The target is a density of states near the Fermi level of 0.237 states/eV per atom, within 0.010 states/eV per atom. There are 9 crystals that contain nitrogen to choose from. Each is calculated in turn with LDA in SIESTA. The structures used here were relaxed with PBE+D3(BJ) before these calculations were made. The candidates and their known mean atomic masses are listed below.

\begin{tabular}{lrr}
\hline
candidate & structure & mean atomic mass (u) \\
\hline
WMoBr2N2 & P-6m2 & 77.94 \\
LiVBrN & P-6m2 & 37.95 \\
B2PN & P3m1 & 16.65 \\
GaBPN & P3m1 & 31.38 \\
Ca2N & R-3m & 31.39 \\
TaMoN2Cl2 & P-6m2 & 62.64 \\
AlP3N4 & Imm2 & 21.99 \\
InBPN & P3m1 & 42.65 \\
InB3N4 & Pmm2 & 25.41 \\
\hline
\end{tabular}

Earlier results for crystals that contain nitrogen show a trend. Those with a higher mean atomic mass mostly have a higher density of states near the Fermi level. We use this to guide the choice.

LiVBrN is the first candidate. It gives 0.522 states/eV per atom. The value exceeds the target. B2PN, whose mean atomic mass is lower at 16.65 u, is calculated next. It gives 0.174 states/eV per atom. A linear estimate from the last two results gives a mean atomic mass of about 20.51 u. The closest remaining candidate is AlP3N4, at 21.99 u. It gives 0.232 states/eV per atom. This crystal meets the target. The search took three runs.